## Selecting from crystals that contain lead by band gap

The target is a band gap of 2.055 eV, within 0.100 eV, among 11 crystals that contain lead. Each candidate is calculated separately with LAK in VASP 6.6.1.

Earlier calculations give the mean nearest-neighbour distance of each candidate:

```
candidate,mean nearest-neighbour distance (Å)
SiPbP2 (I-42d),2.447
PbS2 (Fd-3m),2.713
NbPb2O4 (I4/mmm),2.175
CaTi2PbO6 (P4/mmm),2.112
SrHf2PbO6 (P-6m2),2.240
Al3Pb (Cu3Au type),3.113
SiPb3 (P3m1),2.846
BaNaRePbO6 (F-43m),2.141
ZnPbP2 (P-4m2),2.487
Ge4Sn3Pb (Amm2),2.724
ZrTiPb2O6 (Imm2),2.047
```

In earlier results for crystals that contain lead, mean nearest-neighbour distance and band gap mostly move in opposite directions, a larger mean nearest-neighbour distance coming with lower values of band gap. The next candidate is chosen accordingly.

Calculated first, SrHf2PbO6 gives 3.168 eV. This is more than the target, which points toward a larger mean nearest-neighbour distance. ZnPbP2, with 2.487 Å, gives 0.000 eV. Through the last two results, a straight line meets the target near a mean nearest-neighbour distance of 2.327 Å. SiPbP2, with 2.447 Å, is closest of those left and gives 0.256 eV. For a target of 2.055 eV, the search rule and the results so far narrow the mean nearest-neighbour distance to between 2.240 Å and 2.447 Å. No untried candidate lies in this interval, so the search stops here. The closest result remains 3.168 eV, for SrHf2PbO6.